# Finding the strain along [11-20] under uniaxial stress that gives AlGa5As2P4 (P3m1) its desired mean nearest-neighbour distance

Calculations with PBE, performed in VASP 6.6.1, are used to locate the strain along [11-20] under uniaxial stress at which AlGa5As2P4 (P3m1) has a mean nearest-neighbour distance of 2.3709 Å, within 0.0004 Å. Calculations are available only at the following settings: -1.6, -0.8, 0, +0.8 and +1.6 %.

Starting at -1.6 % gives a value of 2.3671 Å. It is well established that stretching a crystal usually moves its atoms apart. As the current result was too low, the setting 0 % was the sensible next choice, and it returned 2.3748 Å.

A straight line through the last two runs reaches the target at about -0.81 %. The nearest available setting is -0.8 %, which gives 2.3710 Å. The result falls within the tolerance, which concludes the search.